The task is to find, among 9 crystals of two elements, a crystal with a shear modulus of 33 GPa, within 5 GPa. We calculate the shear modulus for one candidate after another, with SevenNet-l3i5 in SevenNet 0.13.0.

The table below summarizes the volume per atom of each candidate, taken from earlier calculations.

```
candidate  structure  volume per atom (Å³)
ErH2        fluorite                  11.3
Nb2S5         I4/mmm                  35.4
YN         rock salt                  14.9
SiC        rock salt                   8.3
Th5Sb3      P6_3/mcm                  29.9
ScN        rock salt                  11.5
Co4Pd           Cmcm                  12.1
LaN        rock salt                  18.7
ZnSe       rock salt                  19.4
```

In earlier results for crystals of two elements, crystals whose volume per atom is larger mostly have a shear modulus that is lower. This gives us a reasonable order in which to try the candidates.

We start the search with Th5Sb3 and obtain 21 GPa. That lies below the target, so we look for a smaller volume per atom. The choice is ZnSe, whose volume per atom is 19.4 Å³, and the result is 32 GPa. This is close enough to the target, so we have found the crystal in question.